For Ge5Sn (P3m1), the pressure is adjusted until the volume per atom comes to 24.166 Å³, within 0.090 Å³. The volume per atom is calculated with MACE-MPA-0 in MACE. Runs are available only at 0, 1.5, 3 and 6 GPa.

The first setting is 0 GPa. It gives 25.228 Å³.
The last result was too high. The next setting was chosen on the side indicated by a known effect. That effect is that pressure lowers the volume per atom. With 3 GPa, the value is 24.217 Å³.
The search finished after two runs. The last result is within the tolerance.